Target: a band gap of 3.221 eV, within 0.100 eV, among 11 crystals that contain magnesium. Candidates were calculated one by one with HSE06@PBE in GPAW. Before the calculations, the structures were relaxed using PBE. The mean atomic mass is already known for each candidate:

```
candidate,mean atomic mass (u)
BaSr2MgSn2O8 (P-3m1),50
Mg3Te2Se (P3m1),68
MgZn2CdTe3Se (Pm),91
MgSnPb3Te2Se3 (Cm),126
Mg4ZrSiO8 (C2/m),25
Mg4CdO5 (Cm),29
MgZnCdO3 (Cmc2_1),42
Mg2SeS (Pmc2_1),40
MgCdSn2O6 (Pmc2_1),47
MgGa2O4 (spinel),33
Mg3Zn5O8 (Pm),33
```

The choice is guided by earlier results for crystals that contain magnesium: in these, a higher mean atomic mass usually comes with a smaller band gap. Starting with MgZn2CdTe3Se, we obtain 1.621 eV. That is too low, so next is a crystal with a lower mean atomic mass: MgCdSn2O6, at 47 u. It gives 2.771 eV. A linear estimate from the last two points suggests a mean atomic mass near 30 u. The closest remaining candidate is Mg4CdO5, at 29 u, giving 3.289 eV. This meets the target of 3.221 eV, so it is the crystal in question.